The target is a mean nearest-neighbour distance of 1.992 Å for HfTiO4 (Cmmm), with a tolerance of 0.002 Å. The setting varied is the biaxial strain in the (001) plane. Each run uses PBEsol in SIESTA 5.4.2. Runs were possible only at the settings -1.6, -0.8, 0, +0.8 and +1.6 %.

The first run, at -1.6 %, gives 1.968 Å. The value obtained so far is too low. Since stretching a crystal usually moves its atoms apart, the search moves to 0 %. This run gives 1.983 Å.

The last two runs suggest, on a straight line, a setting of about +0.96 %. The closest available choice is +0.8 %, which gives 1.992 Å. This value meets the target of 1.992 Å within the tolerance. The search is complete.